We want to find the biaxial strain in the (001) plane at which W (bcc) has a density of 19.760 g/cm³, to within 0.060 g/cm³, using PBE in VASP 6.6.1. The settings open to us are -4.5, -3, -1.5 and 0 %, and no runs are possible in between.

The first run, at 0 %, gives 18.904 g/cm³. Our current value is too low. Physics points the way here: stretching a crystal usually lowers its density. Following that, we moved to -3 % and obtained 19.590 g/cm³.

Since the last run approached the target without reaching it, we move on to -4.5 % and obtain 19.872 g/cm³. The search ends without a setting that meets the tolerance. The target of 19.760 g/cm³ lies between the results for the neighbouring settings -4.5 % and -3 %, but neither comes close enough. The nearer of the two is -4.5 %, with 19.872 g/cm³, and a straight line between the two results reaches the target at about -3.9 %.